This experiment determines, with PBE in VASP, the pressure at which La2TiPbO6 (R-3) has a band gap within 0.008 eV of 2.028 eV. Calculations can be carried out at the following settings only: 0, 1.5, 3 and 4.5 GPa.

Starting at 1.5 GPa, the calculation yields 2.149 eV.

Above target, direction unknown. Second run at 0 GPa: 2.197 eV.

Drawing a straight line through the two latest results puts the target near 5.3 GPa, so the next run is at 4.5 GPa. It gives 2.032 eV.

That lies within the tolerance, and no further runs are needed.